The question is which of 8 crystals of space group P-6m2 that contain rhodium has a bulk modulus of 153.64 GPa to within 6.00 GPa. The bulk modulus is obtained candidate by candidate from MACE-MPA-0 calculations in MACE 0.3.16.

Each candidate has already had its mean nearest-neighbour distance calculated, and these earlier results are summarised below.

```
candidate,mean nearest-neighbour distance (Å)
CoRh,2.5335
Cu6RhIr,2.5985
MnCoRh6,2.6603
Cu6PtRh,2.6056
NiPtRh6,2.6840
Rh6WMo,2.7100
AlCu6Rh,2.5955
RhRu3,2.6566
```

Within crystals of space group P-6m2 that contain rhodium, those with a larger mean nearest-neighbour distance have in earlier results mostly shown a higher bulk modulus, so the mean nearest-neighbour distance serves as a guide when choosing among the candidates. We start with Rh6WMo and obtain a bulk modulus of 314.75 GPa. The result is too high, so we pick Cu6RhIr, which has a smaller mean nearest-neighbour distance of 2.5985 Å. Its calculation gives 157.41 GPa. This is the crystal we were looking for, so the search ends here after two runs.